Using UPET with PET-MAD-S 1.6, runs at several settings were made to find the pressure at which the volume per atom of CsPt2Se3 (R-3m) is 26.7 Å³, within 0.2 Å³. Only the settings 0, 2, 4 and 6 GPa were available for the runs.

Starting at 0 GPa, the calculation returns 29.4 Å³.
It is known that pressure lowers the volume per atom. As the current value was too high, this pointed towards 4 GPa, and that run returned 25.5 Å³.
The last two runs give a straight line that meets the target at roughly 2.8 GPa, and the run at the closest available setting, 2 GPa, gives 26.8 Å³.
That is within the tolerance, so this run concluded the search.